Target effective electron mass within crystals of three elements

Task: among 11 crystals of three elements, find one with an effective electron mass of 0.131 mₑ to within 0.010 mₑ. Candidates are calculated one after another with RPBE in GPAW 26.7.0. Earlier calculations give the band gap for all candidates, collected in this table.

```json
[
  {"candidate": "Al2AsP (R3m)", "band gap (eV)": 1.533},
  {"candidate": "MgTiO3 (cubic perovskite)", "band gap (eV)": 1.679},
  {"candidate": "ZrHf3O8 (P-4m2)", "band gap (eV)": 4.324},
  {"candidate": "LiZnAs (half-Heusler)", "band gap (eV)": 0.477},
  {"candidate": "YInN2 (R-3m)", "band gap (eV)": 1.398},
  {"candidate": "Ga2AsP (R3m)", "band gap (eV)": 0.593},
  {"candidate": "MgZnTe2 (P-4m2)", "band gap (eV)": 1.517},
  {"candidate": "Al3As2P (P3m1)", "band gap (eV)": 1.541},
  {"candidate": "LiZnP (half-Heusler)", "band gap (eV)": 1.421},
  {"candidate": "Mg3ZnTe4 (P-43m)", "band gap (eV)": 1.855},
  {"candidate": "MgZn3Te4 (P-43m)", "band gap (eV)": 1.257}
]
```

In earlier results for crystals of three elements, those with a larger band gap mostly showed a larger effective electron mass. So we lean on the band gap when choosing. First candidate: Al2AsP, with an effective electron mass of 0.335 mₑ. Too high, so we chose Ga2AsP, with a smaller band gap of 0.593 eV. It gives 0.046 mₑ. A straight line through the last two results puts the target at a band gap of about 0.869 eV. Of those left, MgZn3Te4 (1.257 eV) is closest, and it gives 0.105 mₑ. Too low, so we chose LiZnP, with a larger band gap of 1.421 eV. It gives 0.132 mₑ. That settles it: this is the crystal we were looking for.